The goal is a volume per atom of 34.61 Å³ for Tl2ICl (Amm2), within 0.07 Å³. We look for the biaxial strain in the (001) plane that gives it. The runs use rev-vdW-DF2 in VASP. The catch is that runs exist for -2.4, -1.6, -0.8 and 0 % and for nothing in between.

The search begins at 0 %, which gives 35.53 Å³. The value came out too high. What we know is that stretching a crystal usually gives it more volume. So -1.6 % is the sensible next step. It gives 34.61 Å³. That is close enough to the target. The search took two runs.